## Finding a target defect formation energy among point defects in crystals that contain sodium

Which of 10 point defects in crystals that contain sodium has a defect formation energy of 1.555 eV, within 0.100 eV? To find out, the defect formation energy is calculated for one candidate at a time with SevenNet-0+D3(BJ) in SevenNet 0.13.0.

From earlier calculations, we know the maximum shift of a host atom of each candidate. The values are collected in the table below.

```
candidate,crystal structure,defect,max. shift of a host atom (Å)
NaTeH6O6F,R3,"H vacancy (site 1 of 2), cell of 29 atoms",0.10
NaTaN2,R-3m,"N vacancy, cell of 27 atoms",0.18
NaF,rock salt,"Na vacancy, cell of 31 atoms",0.13
Na3Cu5O4,Cm,"Cu-on-Na antisite (10-fold site), cell of 24 atoms",0.36
NaLiNb2O6,R3,"H interstitial, cell of 41 atoms",0.26
K2NaAlF6,Fm-3m,"K vacancy, cell of 39 atoms",0.10
Na6ICl5,Cmmm,"Li interstitial, cell of 25 atoms",0.40
RbNaH2O2,Pm,"F interstitial, +1% biaxial strain in the (001) plane, cell of 37 atoms",1.16
NaSrIn3P4,P-43m,"P-on-In antisite, cell of 36 atoms",0.46
NaBiS2,R-3m,"S-on-Bi antisite, cell of 28 atoms",0.41
```

Among point defects in crystals that contain sodium, a larger maximum shift of a host atom has mostly gone together with a lower defect formation energy in earlier results, and the search uses this to decide which candidate to try.

1. Taking the N vacancy in NaTaN2 first, we obtain 2.798 eV.
2. Since the value lies above the target, we turn to a crystal with a larger maximum shift of a host atom, namely the Cu-on-Na antisite in Na3Cu5O4 with 0.36 Å, and obtain 1.599 eV.

With that, the search is over, since this crystal matches the target within the tolerance after two runs.